The target is a volume per atom of 17.06 Å³ ± 0.02 Å³ for Pt4SiGe3 (Pm). The biaxial strain in the (001) plane is varied, and each setting is evaluated with optB88-vdW in SIESTA. The runs are restricted to the settings 0, +1, +2 and +3 %.

The first run, at 0 %, gave 16.92 Å³. As the result is too low and stretching a crystal usually gives it more volume, the search was moved accordingly. With +2 %, 17.22 Å³ was obtained. From a straight line through the last two points, the target is expected at approximately +0.9 %, so the nearest available setting, +1 %, was used next, giving 17.07 Å³. This is within the tolerance of the target, and the search was ended after three runs.